## Searching crystals that contain copper for a target mean nearest-neighbour distance

Among 11 crystals that contain copper, we look for a mean nearest-neighbour distance of 2.16 Å, within 0.02 Å. One candidate at a time, r2SCAN calculations in the unnamed plane-wave code give the mean nearest-neighbour distance. The following table gives the mean atomic mass, known in advance, for each candidate.

```
candidate,mean atomic mass (u)
Al8Ni2CuAgPt4 (Imm2),80
Na12CuAgAu2O8 (Amm2),40
MgCu2SnS4 (I-4),50
ZnCuS2 (P-4m2),48
Al3NiCuRh (Amm2),51
NiCu2 (fluorite),62
TlCu7O4 (C2/m),59
CuAu (P4/mmm),130
Cu2AgSn (Cmcm),88
In3Cu4Au (P-6m2),99
CuAuSn2 (P-6m2),124
```

For crystals that contain copper, earlier results link a higher mean atomic mass to a larger mean nearest-neighbour distance in most cases, and we pick candidates accordingly.

First comes In3Cu4Au, with a result of 2.62 Å. This is too high, so we move to a crystal with a lower mean atomic mass: ZnCuS2, with 48 u. It gives 2.27 Å. We need a lower result, so we take Na12CuAgAu2O8, with a lower mean atomic mass of 40 u. The calculation gives 2.12 Å. This search finds no match. Going by the results and the rule that guides the search, the wanted mean atomic mass lies between 40 u and 48 u. None of the candidates we have not yet tried fall in that window. The best result remains Na12CuAgAu2O8's, at 2.12 Å.